## Searching crystals with the rock-salt structure for a target maximum zone-centre phonon frequency without LO shift

We search 14 crystals with the rock-salt structure for a maximum zone-centre phonon frequency without LO shift of 178.4 cm⁻¹ within 10.0 cm⁻¹, calculating each candidate separately with PBE+D3 in Quantum ESPRESSO 7.5.

The mean atomic mass is available in advance for every candidate and appears in the table below.

```
candidate	mean atomic mass (u)
AgCl	71.66
KCl	37.27
SrSe	83.30
InBi	161.90
CaSe	59.52
LiCl	21.20
MgS	28.18
KH	20.05
NaCl	29.22
CaTe	83.84
AgI	117.39
NaH	12.00
LiF	12.97
CaS	36.07
```

Earlier results for crystals with the rock-salt structure show that those with a higher mean atomic mass mostly have a lower maximum zone-centre phonon frequency without LO shift. This guides the choice among the candidates.

The first candidate is CaS, with a maximum zone-centre phonon frequency without LO shift of 225.4 cm⁻¹. That is too high, so the next candidate has a higher mean atomic mass: CaSe, at 59.52 u. It gives 178.4 cm⁻¹. With this result inside the tolerance, the search is complete.